**H5C7 (P2_1): pressure required for a target minimum optical phonon frequency**

For H5C7 (P2_1), the pressure giving a minimum optical phonon frequency of 36.08 cm⁻¹ within 0.80 cm⁻¹ is sought by calculation (r2SCAN+D3(BJ), the unnamed code). Runs can be set up at 0, 1.5, 3 and 6 GPa. Intermediate settings are not possible.

Run 1, at 0 GPa, gives 28.60 cm⁻¹.

The starting setting was the end of the available range, and its value was too low. The search can move in one direction only. Next: 1.5 GPa, giving 36.63 cm⁻¹.

The target was 36.08 cm⁻¹, and this result is within tolerance. Done.

For exactly 36.08 cm⁻¹, interpolation gives about 1.40 GPa.